## Finding the pressure at which Ga2O3 (corundum) reaches a target band gap

The aim is to find the pressure at which Ga2O3 (corundum) has a band gap of 3.71 eV, within 0.06 eV. Each run is an r2SCAN calculation in the unnamed code. Only the settings -2, -1, 0, 3, 7, 15, 30, 50, 75 and 100 GPa are available for runs.

At 50 GPa, the result is 5.32 eV. Since one run cannot show the direction, and the value is above the target, the next run is at 100 GPa. It yields 6.35 eV. From the last two runs, a linear estimate gives roughly -28.2 GPa. The closest setting that can be used is -2 GPa. It yields 3.46 eV. A linear estimate from the last two runs puts the target near 6.8 GPa. The next run is at 7 GPa, the closest setting available, and gives 3.87 eV. The last two results, joined by a straight line, reach the target at about 3.5 GPa. At 3 GPa, the nearest available setting, the result is 3.69 eV. This is within the tolerance, and the search ends after five runs.